**The density across crystals that contain tantalum: a search for a set value**

Which of 12 crystals that contain tantalum has a density of 12.06 g/cm³, within 0.30 g/cm³, is determined by calculating the density of one candidate at a time with r2SCAN in the unnamed code.

Known values of the mean atomic mass are available for all candidates and are given in the following table.

| candidate | mean atomic mass (u) |
|---|---|
| Zr2TaSiC4 (P3m1) | 54.9 |
| Ta2NbSi2Ge4 (C222) | 89.1 |
| K2TaVO6 (Fm-3m) | 40.6 |
| Ta2SiGe (Cmmm) | 115.7 |
| Ba2TaBiO6 (C2/m) | 76.1 |
| TiTa3C4 (I4/mmm) | 79.8 |
| TaPt6Mo (P-6m2) | 180.9 |
| Ti2Ta5SiC6 (R3m) | 78.6 |
| TaWMoP3 (P-6) | 92.3 |
| SrTa2PbO6 (Fm-3m) | 75.3 |
| SrLi2Ta2S7 (I4/mmm) | 57.3 |
| SrTa2SnO6 (P4/mmm) | 66.4 |

Earlier results for crystals that contain tantalum show that those with a higher mean atomic mass mostly have a higher density. This guides the choice of candidates.

The first candidate is SrTa2SnO6, with a calculated density of 8.39 g/cm³.

The result is too low. The next candidate therefore has a higher mean atomic mass: TaWMoP3, at 92.3 u, which gives 10.30 g/cm³.

A linear estimate from the last two results puts the target near a mean atomic mass of 116.2 u. The nearest remaining candidate is Ta2SiGe (115.7 u), which yields 11.91 g/cm³.

The value is within the tolerance of the target, so this is the crystal that was looked for, and three runs were needed.